## Searching crystals that contain germanium for a wanted band gap

Here we search 10 crystals that contain germanium for one whose band gap comes to 0.844 eV within 0.200 eV. Calculations with HSE06 in the unnamed plane-wave code are run for one candidate at a time. Keep in mind that a different method, PBE, was used to relax the crystal structures before these calculations were done. To guide the search, we can use the mean atomic mass of each candidate, which is already known and given in the table.

```
candidate	mean atomic mass (u)
Mg3CdGe4O8 (Pm)	37.7
Zr2HfGeO8 (Amm2)	46.8
GeAs2Te2S2 (I-4m2)	77.4
MgZnSiGeO6 (R3)	28.6
MgGeO3 (R-3)	29.0
GeSn2N4 (R3m)	52.3
InGeBiSe4 (I-4m2)	101.8
MoGeH2O6 (R-3)	26.7
Si4Ge3Sn (Fmm2)	56.1
Ge5SnN8 (Pm)	42.4
```

Earlier results for crystals that contain germanium show that those with a higher mean atomic mass mostly have a smaller band gap. We used this to guide our choice of candidates.

1. The first candidate is GeAs2Te2S2, and its band gap comes out as 0.000 eV.
2. This is too low, so we next take a crystal with a lower mean atomic mass: Si4Ge3Sn, whose mean atomic mass is 56.1 u. It gives 0.808 eV.

This is the crystal we were looking for, so the search ends here after two runs.